## Search over biaxial strain in the (0001) plane for a chosen maximum zone-centre phonon frequency without LO shift in InAlN2 (P3m1)

This section records a search for the biaxial strain in the (0001) plane that brings the maximum zone-centre phonon frequency without LO shift of InAlN2 (P3m1) to 673.70 cm⁻¹, with a tolerance of 2.00 cm⁻¹. All runs use PBE in VASP. Calculations are available only at the following settings: -2, -1, 0, +1 and +2 %.

A first calculation at 0 % gives 690.52 cm⁻¹. This is too high, and one run does not show which way to move, so a second run is made at +2 %. It gives 674.36 cm⁻¹. This value is acceptable, being within the tolerance, and the search concludes with two runs in all.